The goal is a volume per atom of 10.616 Å³, within 0.020 Å³, for HfTi3CN3 (R3m). The setting to adjust is the biaxial strain in the (0001) plane, and each run uses PBE in VASP. For this exercise, the available settings are limited to -1, 0, +1 and +2 %.

At 0 %, the first run gives 10.323 Å³. So far the result is too low, and it is known that stretching a crystal usually gives it more volume. The search therefore continues with +1 % and obtains 10.466 Å³.

The last two runs, joined by a straight line, point to about +2.0 %. At +2 %, the nearest setting available, the result is 10.611 Å³. The target of 10.616 Å³ is now met within the tolerance, and the search is complete.